**A target minimum direct gap for Zn2SeS (Cm): search over the thickness of a film with (010) faces**

The minimum direct gap of Zn2SeS (Cm) is to be brought to 3.430 eV, within 0.050 eV. The required thickness of a film with (010) faces is found by runs with LDA, done in SIESTA. For the structures, an earlier relaxation with PBEsol was used. The runs are limited to 3.9, 5.8, 7.8 and 9.7 Å.

At 9.7 Å, a first value of 2.463 eV is obtained. Too low a value was returned by the first run. That run had been made at an extreme setting. For this reason the remaining candidates all lie on one side, and 7.8 Å is taken next. The result is 2.637 eV.

The step went the right way. It fell short, so 5.8 Å is taken next. It gives 2.800 eV. The target is approached but not reached. A run further on, at 3.9 Å, gives 3.413 eV. The target of 3.430 eV is therefore reached within the tolerance. The search stops here.